The task is to find the biaxial strain in the (0001) plane at which NbW3SeS7 (P3m1) has a mean nearest-neighbour distance of 2.4253 Å, within 0.0010 Å. The calculations are carried out with r2SCAN+D3(BJ) in GPAW 26.7.0. Calculations can only be run at the following settings: -1.5, -0.75, 0, +0.75 and +1.5 %.

We start at +1.5 %, which gives 2.4415 Å. The current value is too high, and stretching a crystal usually moves its atoms apart. This points towards 0 %, where the result is 2.4301 Å.

A linear estimate from the last two runs puts the target at about -0.63 %. The nearest setting we can use is -0.75 %, giving 2.4249 Å. This result is close enough to the target, so no further runs are needed.